This section determines the biaxial strain in the (0001) plane at which CoNiCu2 (P3m1) has a volume per atom of 11.05 Å³, to within 0.03 Å³, using PBE calculations in VASP. I could run the calculations only at the following settings: -3, -2, -1 and 0 %.

A first run at 0 % resulted in 11.43 Å³. It is known that stretching a crystal usually gives it more volume. Because the current value was too high, this pointed to -1 % as the next setting, and the run there gave 11.27 Å³. A straight line through the last two runs reaches the target at about -2.4 %. The nearest available setting is -2 %, and it gave 11.11 Å³. The change was in the right direction but too small. A run at -3 % gave 10.96 Å³. This search found no suitable setting. For the neighbouring settings -3 % and -2 %, the results lie on either side of 11.05 Å³, each outside the tolerance. I take -2 %, at 11.11 Å³, as the closest, and linear interpolation suggests about -2.4 %.

The complete sequence of runs is given below.

```
strain (%)	volume per atom (Å³)
0	11.43
-1	11.27
-2	11.11
-3	10.96
```